Calculations with r2SCAN+D3(BJ) in the unnamed plane-wave code are run on 8 crystals that contain nitrogen in turn. The aim is a refractive index of 2.75. The tolerance is 0.02. Before these calculations, the structures had been relaxed with PBEsol. The following table lists the band gap of each candidate. These values come from earlier calculations.

```
candidate	band gap (eV)
Si3N4 (Fd-3m)	4.0
Sc3InN4 (R-3m)	1.0
ZrHfSi3GeN8 (Pm)	2.6
Sc3Al2InN6 (Cm)	1.6
Zr2HfSi3N8 (Pm)	2.4
Ge3N4 (Fd-3m)	2.7
Hf3N4 (Fd-3m)	1.3
HfSi3Ge2N8 (Pm)	3.2
```

Earlier results for crystals that contain nitrogen show that those with a larger band gap mostly have a lower refractive index. This guides the choice of candidates.

Candidate one is Sc3InN4. It yields 2.94.

The target is lower than this result. The next choice is Sc3Al2InN6, whose band gap is larger, at 1.6 eV. It gives 2.74.

The sought crystal has been found. No further candidates are checked.